The question addressed here is what biaxial strain in the (11-20) plane gives GaInN2 (P3m1) a band gap of 0.308 eV, within 0.010 eV. It is answered by a sequence of revPBE+D3(BJ) calculations in GPAW 26.7.0. Relaxation of the crystal structures had been carried out beforehand with PBE. Calculations are available only at the following settings: -3, -1.5, 0 and +3 %.

At 0 %, the initial calculation yields 0.257 eV.
This is below the target. Since a single run does not show which direction to take, a second run is made at +3 %. It gives 0.000 eV.
The last step moved the value away from the target, so the next run is made on the other side, at -3 %. It gives 0.342 eV.
Between -3 % and 0 % the value passes through the target, so a run at -1.5 % is made in that interval. It returns 0.305 eV.
This value meets the target of 0.308 eV within the tolerance, which concludes the search.